At what biaxial strain in the (010) plane does the volume per atom of YAl2Ga2InP6 (Cm) come to 22.846 Å³, within 0.040 Å³? To find out, we ran MACE-MPA-0 calculations in MACE at several settings. The settings open to us are -2.4, -1.6, -0.8 and 0 %, and no runs are possible in between.

Starting from -1.6 %, the result is 22.754 Å³.

Our current value is too low. Physics points the way here: stretching a crystal usually gives it more volume. Following that, we moved to -0.8 % and obtained 22.944 Å³.

The search ends without a setting that meets the tolerance. The target of 22.846 Å³ lies between the results for the neighbouring settings -1.6 % and -0.8 %, but neither comes close enough. The nearer of the two is -1.6 %, with 22.754 Å³, and a straight line between the two results reaches the target at about -1.21 %.